## ZrO2 (P4_2/nmc): the share of Zr replaced by Sn required for a given lattice parameter c

The question was at which share of Zr replaced by Sn the lattice parameter c of ZrO2 (P4_2/nmc) reaches 5.319 Å, within 0.010 Å. It was answered by calculations with r2SCAN in the unnamed plane-wave code. The settings at which runs are possible are limited to 0, 25, 50, 75 and 100 %.

The search was started at 75 %, where 5.387 Å was obtained. Too high a value was obtained, and one run does not show which way to go. A second run at 25 % gave 5.271 Å. A linear estimate from the last two runs puts the target at about 46 %, so the nearest setting available, 50 %, was used next. It gave 5.313 Å. This lies within the tolerance, and the search was stopped after three runs.